### Finding the pressure that gives BaGeO3 (cubic perovskite) a target density

Goal: a density of 7.331 g/cm³ (tolerance 0.020 g/cm³) for BaGeO3 (cubic perovskite), by adjusting the pressure. Method: PBEsol in VASP. In this setup, runs are possible only at 0, 2, 4 and 8 GPa.

At 0 GPa, the first result was 7.168 g/cm³. The value so far is too low. Since pressure raises the density, I moved to 4 GPa, which gave 7.336 g/cm³. The result lies within the tolerance of the target, so no further runs are needed.